Finding the strain along [11-20] under uniaxial stress that gives Si6SnC7 (R3m) the wanted density

Here's a search for the strain along [11-20] under uniaxial stress at which Si6SnC7 (R3m) has a density of 3.82 g/cm³ (tolerance 0.01 g/cm³). All runs are PBE, done in VASP 6.6.1. Keep in mind that runs are only possible at -1.5, 0, +1.5 and +3 %, so the answer has to be one of those settings.

First run: 0 %, giving 3.90 g/cm³. The value so far is too high. Since stretching a crystal usually lowers its density, the next setting to try is +1.5 %, which gave 3.86 g/cm³. From the last two runs, a linear estimate gives about +3.0 %. The next run is at +3 %, the closest setting available, and it gives 3.82 g/cm³. This one is inside the tolerance, which ends the search.

Here is the complete set of runs in the order they were made:

| strain (%) | density (g/cm³) |
|---|---|
| 0 | 3.90 |
| 1.5 | 3.86 |
| 3 | 3.82 |